We run VASP with PBE on Pb2SeS (R-3m) and change the biaxial strain in the (0001) plane until the strain normal to the plane lands on −1.02 %, within 0.20 %. The settings we can actually compute are -1.5, -0.75, +0.75 and +1.5 %, and that is the full list.

We start at +0.75 % and get −0.75 %. Right now we are too high. Here the physics helps: a crystal that is stretched in a plane usually gets thinner across it. That points us to +1.5 %, which gives −1.51 %. The results for the neighbouring settings +0.75 % and +1.5 % straddle −1.02 %, but neither comes within the tolerance. +0.75 % is the closer of the two and gives −0.75 %. Joining the two results with a straight line, we reach −1.02 % at about +1.02 %.